We look for the thickness of a hydrogen-capped film with (10-11) faces at which Si (P6_3/mmc) has a minimum direct gap of 2.0 eV, within 0.1 eV. The runs use LDA in GPAW 26.7.0 with local orbitals. The geometries come from an earlier relaxation with HSE06. Runs can be carried out at 4.4, 7.3, 10.3 and 13.2 Å and at no other setting.

The search begins at 7.3 Å, where the value is 1.4 eV.

The value is too low, and the direction is not yet known. A second run at 4.4 Å gives 2.0 eV. The result lies within the tolerance, and the search stops here, after two runs.